Here is a search problem. Which of these 13 crystals of space group C2 has a formation energy of −2.780 eV/atom to within 0.100 eV/atom? We answer it with MACE at the MACE-MPA-0 level, one candidate after another.

For each candidate, the volume per atom is known from earlier calculations and is shown in the table.

```
candidate	volume per atom (Å³)
Cu4PdSn	14.137
HfTaSi2Ge2	16.047
Al8Cu3Ir	15.162
Zr6NbGeO16	11.465
Ge5Sn2Pb3	30.716
Ti2SiO6	17.300
ZrPdSi2Ge2	16.765
GaInAs2	26.692
Na4SiCO6	13.304
Na2TaNbO6	14.098
LuScGe2O7	13.222
Au5Sn	19.009
AlGa3InAs5	24.809
```

Among crystals of space group C2, a larger volume per atom has mostly gone with a higher formation energy in earlier results, which tells us where to look.

Starting with Al8Cu3Ir, we get −0.314 eV/atom.

Since the result exceeds the target, the next candidate has a smaller volume per atom. This is LuScGe2O7 (13.222 Å³), which gives −2.768 eV/atom.

The result is close enough, so the search can stop here with this crystal.